We want to know the strain along [11-20] under uniaxial stress for which the band gap of SrBi2O6 (P-31m) comes to 1.168 eV within 0.009 eV. Calculations with PBEsol, carried out in GPAW with local orbitals, will tell us. Before these calculations, all structures were relaxed with a different method, r2SCAN. The set of possible settings is fixed: runs can be made at 0, +1, +2 and +3 %, but not at any other value.

As a starting point we take 0 %, and the result is 1.196 eV. Since the first run already sat at an end of the range and came out too high, the search can only move the other way. +1 % gives 1.150 eV. Since 0 % and +1 % are neighbouring settings and neither of their results comes within the tolerance of the target, there is nothing left to try, even though the target of 1.168 eV lies between them. We therefore record +1 %, with 1.150 eV, as the closest setting, and note that linear interpolation puts the target at about +0.6 %.